Using PET-OMAD-S in UPET, we calculate the volume per atom of 12 crystals that contain bismuth one by one until we find a volume per atom of 28.726 Å³ within 0.600 Å³.

As a guide we use the mean atomic mass, known for all candidates and listed below.

| candidate | mean atomic mass (u) |
|---|---|
| BiSb3Te4S2 (Cm) | 115 |
| Al4Bi2SbAs (P-42m) | 90 |
| Nb6BiSb (Pm-3) | 111 |
| NaHf2BiO6 (P4/mmm) | 68 |
| Cd2Bi (P6_3/mmc) | 145 |
| Na2NbAg4BiTe8 (Amm2) | 113 |
| Ba2NbBiO6 (P4/mmm) | 67 |
| BiVO4 (I4_1/amd) | 54 |
| TaBiS2 (R-3m) | 114 |
| Li2MgBi (P4/mmm) | 62 |
| KBiS2 (R-3m) | 78 |
| SrBiAsO6 (P312) | 52 |

For crystals that contain bismuth, earlier results suggest a simple rule: a higher mean atomic mass usually means a larger volume per atom. We let this rule steer the search.

We start with KBiS2 and obtain 26.577 Å³. With the value too low, the next choice is Al4Bi2SbAs, which has a higher mean atomic mass of 90 u and gives 28.761 Å³. So this is the crystal we were looking for.